## Target minimum direct gap of K4NaCl5 (C2/m): determination of the required biaxial strain in the (001) plane

For K4NaCl5 (C2/m), the biaxial strain in the (001) plane giving a minimum direct gap of 4.89 eV within 0.01 eV is located with PBE calculations in GPAW 26.7.0. Calculations can be carried out only at -2, -1, 0, +1 and +2 %.

A first run is made at 0 %, giving 5.01 eV. The value is too high. To find which way to go, a run at +2 % is made, giving 4.88 eV. This is within the tolerance, and the search ends.